The task is to find the strain along [010] under uniaxial stress at which the volume per atom of W3MoSe8 (Pmm2) reaches 20.216 Å³, to within 0.040 Å³. Calculations with PET-OMat-S+D3(BJ) in UPET 0.3.1 are used to answer it. The settings that can be calculated are 0, +1.2, +2.4 and +3.6 %. Values in between cannot be run.

The initial run was made at +3.6 % and gave 20.571 Å³.

With the current result too high, the search moves to +2.4 %, because stretching a crystal usually gives it more volume. The new value is 20.353 Å³.

A straight line through the last two runs reaches the target at about +1.6 %. The nearest available setting is +1.2 %, which gives 20.140 Å³.

The bracketing settings +1.2 % and +2.4 % are neighbours, and neither brings the result within tolerance of the target, which is 20.216 Å³. Of the two, +1.2 % is closer, at 20.140 Å³. A linear fit between them meets the target at approximately +1.6 %.